# Finding the strain along [001] under uniaxial stress that gives SrCaZr2O6 (I-42m) its desired volume per atom

Calculations with rigid-ion Morse, performed in LAMMPS, are used to locate the strain along [001] under uniaxial stress at which SrCaZr2O6 (I-42m) has a volume per atom of 13.53 Å³, within 0.02 Å³. Within this study, a crystal can be computed at -2, -1, 0, +1 and +2 % only.

The search begins at 0 %, where the result is 13.70 Å³. It is well established that stretching a crystal usually gives it more volume. As the current result was too high, the setting -2 % was the sensible next choice, and it returned 13.54 Å³. This meets the target within the tolerance, and two runs were needed in all.